For SiGe3O8 (C2/m) I look for the strain along [100] under uniaxial stress that brings the mean nearest-neighbour distance to 1.850 Å, give or take 0.001 Å, using rigid-ion Morse in LAMMPS. Runs are possible at -2.4, -1.6, -0.8 and 0 % only, so I have to work with those points.

The first setting I try is -2.4 %. Result: 1.847 Å. The value so far is too low. Since stretching a crystal usually moves its atoms apart, I moved to -0.8 %, which gives 1.853 Å. Drawing a straight line through the last two results, I expect the target near -1.60 %. I run the closest setting, -1.6 %, and get 1.850 Å. Done: -1.6 % gives 1.850 Å, close enough to 1.850 Å. Total: three runs.